Among 15 crystals that contain sulfur, which has a maximum zone-centre phonon frequency without LO shift of 224.74 cm⁻¹? We accept a deviation of 20.00 cm⁻¹. The maximum zone-centre phonon frequency without LO shift comes from r2SCAN calculations in the unnamed code, one candidate at a time.

Earlier calculations give the volume per atom of each candidate:

| candidate | structure | volume per atom (Å³) |
|---|---|---|
| NaCdAgSiS4 | I-4 | 23.14 |
| Be4S3O | P-43m | 12.24 |
| ZnCuS2 | P3m1 | 18.41 |
| ZnCu2GeS4 | I-4 | 18.53 |
| GeSnS4 | I-4 | 26.52 |
| MgCdSeS | P3m1 | 25.78 |
| ZrS2 | Fd-3m | 23.87 |
| Ba5SeS4 | C2/m | 33.85 |
| CdZnS2 | I-42d | 22.26 |
| Hg2TeS | P4/mmm | 24.86 |
| BaMgSO | Cmcm | 20.46 |
| AlInCu2SeS3 | P1 | 20.51 |
| Cd2HgSe2S | I-4m2 | 27.87 |
| YS | rock salt | 21.10 |
| Cu2GePbS4 | I-4 | 21.75 |

A guide for crystals that contain sulfur: when the volume per atom is larger, the maximum zone-centre phonon frequency without LO shift is mostly lower. Earlier results show this. First comes GeSnS4, with a result of 391.56 cm⁻¹. The value is too high. Next comes Ba5SeS4, whose volume per atom is larger, at 33.85 Å³. It gives 214.06 cm⁻¹. So this crystal is the one. The search took two runs.